For Al (hcp), we look for the biaxial strain in the (0001) plane at which the volume per atom comes to 16.668 Å³, allowing a deviation of 0.010 Å³. Each run uses rVV10 in VASP. Calculations are available only at the following settings: -1, -0.5, 0, +0.5 and +1 %.

A first calculation at 0 % returns 16.478 Å³.

The value so far is too low. Because stretching a crystal usually gives it more volume, the next setting should lie on the side this indicates, so we try +0.5 %. It gives 16.590 Å³.

From a linear estimate based on the last two results, the target lies near +0.85 %. At +1 %, the closest setting, the result is 16.665 Å³.

That value lies close enough to the target of 16.668 Å³, and the search stops after three runs.